Goal: a Debye temperature of 545.4 K, within 20.0 K. Candidates: 12 crystals of three elements. Method: PET-OMAD-S in UPET 0.3.1, one candidate per run.

Earlier calculations provide the mean nearest-neighbour distance. The table shows it for each candidate.

<table>
<tr><th>candidate</th><th>structure</th><th>mean nearest-neighbour distance (Å)</th></tr>
<tr><td>TiTaW2</td><td>P4/mmm</td><td>2.753</td></tr>
<tr><td>TaNb2C3</td><td>P-3m1</td><td>2.217</td></tr>
<tr><td>ZnCd3Se4</td><td>P-43m</td><td>2.524</td></tr>
<tr><td>TaNbN2</td><td>Pc</td><td>2.204</td></tr>
<tr><td>Sc4AsP3</td><td>Pm-3m</td><td>2.645</td></tr>
<tr><td>Si8SnC3</td><td>Cm</td><td>1.939</td></tr>
<tr><td>Mg3VN3</td><td>Cmcm</td><td>1.951</td></tr>
<tr><td>Cd2TeS</td><td>P-4m2</td><td>2.616</td></tr>
<tr><td>MgZn3Te4</td><td>P-43m</td><td>2.658</td></tr>
<tr><td>Hf4InAg</td><td>C2/m</td><td>3.008</td></tr>
<tr><td>CdPb5S6</td><td>C2/m</td><td>2.816</td></tr>
<tr><td>CaMoS4</td><td>I4_1/a</td><td>2.308</td></tr>
</table>

For crystals of three elements, those with a larger mean nearest-neighbour distance mostly have a lower Debye temperature. This guides the choice.

The calculation for Si8SnC3 comes first. It gives a Debye temperature of 634.2 K.

This is too high, so we need a larger mean nearest-neighbour distance. TaNbN2 has 2.204 Å. Its result is 609.6 K.

Draw a straight line through the last two results. It meets the target at a mean nearest-neighbour distance of about 2.896 Å. So we try CdPb5S6, whose mean nearest-neighbour distance is 2.816 Å. It gives 203.0 K.

A straight line through the last two results puts the target at a mean nearest-neighbour distance of about 2.301 Å. Of those left, CaMoS4 comes nearest, with 2.308 Å. It gives 253.0 K.

The result is below the target. We pick a crystal with a smaller mean nearest-neighbour distance. This is TaNb2C3, at 2.217 Å. It gives 556.0 K.

This is the crystal we were looking for.